Objective: a volume per atom of 25.480 Å³ ± 0.010 Å³ for GaIn3As2P2 (Cm), reached by adjusting the strain along [010] under uniaxial stress. Method: r2SCAN, run in VASP 6.6.1. No settings other than -1, -0.5, 0, +0.5 and +1 % can be run.

Starting at +1 %, the result is 25.722 Å³. The result so far is too high, and stretching a crystal usually gives it more volume. On that basis the search continues with 0 %, which returns 25.601 Å³. By a linear estimate the target lies at about −1.00 %. The nearest setting, −1 %, is run next and gives 25.476 Å³. The search ends here, since the result is close enough to the target. Total: three runs.